Calculations with PBE in VASP are used to determine the biaxial strain in the (10-10) plane at which Pd2Ir2SiGe (P3m1) reaches a mean nearest-neighbour distance of 2.4618 Å, allowing a deviation of 0.0010 Å. Calculations are available only at 0, +0.5, +1 and +1.5 %, so the answer can be given only in terms of these settings.

The first setting tried is +1 %, which gives 2.4700 Å. The value lies above the target, but one run alone cannot show which way to go, and a second run at 0 % therefore follows. It gives 2.4862 Å. The last two runs, joined by a straight line, suggest that the target lies at about +1.51 %. The next run therefore uses +1.5 %, the nearest setting available, and gives 2.4622 Å. The run at +1.5 %, with 2.4622 Å, meets the target of 2.4618 Å, and the search ends after three runs.